# Finding the biaxial strain in the (0001) plane that gives MnTe (NiAs type) a chosen Fermi velocity

The biaxial strain in the (0001) plane is adjusted until the Fermi velocity of MnTe (NiAs type) lies within 0.03 ×10⁵ m/s of 3.23 ×10⁵ m/s. Each run uses TPSS as implemented in VASP 6.6.1. Before these calculations, all structures were relaxed with PBEsol. The available runs cover the settings 0, +1.2, +2.4 and +3.6 %. No other setting can be run.

The first run, at 0 %, gives 3.44 ×10⁵ m/s. The first run was made at an extreme setting. Its result was too high. This left only the settings on one side as candidates. The next choice was +1.2 %, which gave 3.25 ×10⁵ m/s. The result meets the target of 3.23 ×10⁵ m/s within the tolerance. No further run is needed, and the search ends after two runs.